For Ta3Si2Ge4 (C222), the share of Ta replaced by Hf giving a lattice parameter c of 6.814 Å within 0.010 Å is located with PET-OMat-S calculations in UPET. Only 0, 33.3, 66.7 and 100 % are supported as settings for new runs.

The calculation at 0 % yields 6.734 Å.

A result below the target was obtained at the very first setting, which lay at one end of the range. Only one direction was therefore left open, and 33.3 % was run next, giving 6.811 Å.

This result lies within the tolerance of the target value, so no further runs were made.